## Candidates among crystals that contain indium with a prescribed effective electron mass

Calculations with PW91 in SIESTA, performed for one candidate at a time, were used to find which of 9 crystals that contain indium has an effective electron mass of 0.096 mₑ, within 0.010 mₑ. As a starting point, the following table gives the band gap of each candidate from earlier calculations.

| candidate | band gap (eV) |
|---|---|
| Al2GaInO6 (Cm) | 2.240 |
| AlInO3 (C2/m) | 1.737 |
| Y2Al3In3N8 (R-3m) | 1.401 |
| ZnIn4CdSe8 (C2) | 0.800 |
| Sc2AlInO6 (R3) | 3.260 |
| Al2In2AsP3 (Cm) | 1.020 |
| Y2AlInN4 (P3m1) | 1.112 |
| GaInO3 (R3c) | 1.244 |
| ScInCu2O4 (P2/m) | 1.229 |

In earlier results for crystals that contain indium, those with a larger band gap were mostly found to have a larger effective electron mass, and the candidates were selected accordingly. We began with GaInO3, whose effective electron mass comes out as 0.149 mₑ. Being too high, the value calls for a smaller band gap. For Al2In2AsP3, with 1.020 eV, the result is 0.099 mₑ. No other candidates were needed, because this crystal meets the target of 0.096 mₑ within the tolerance.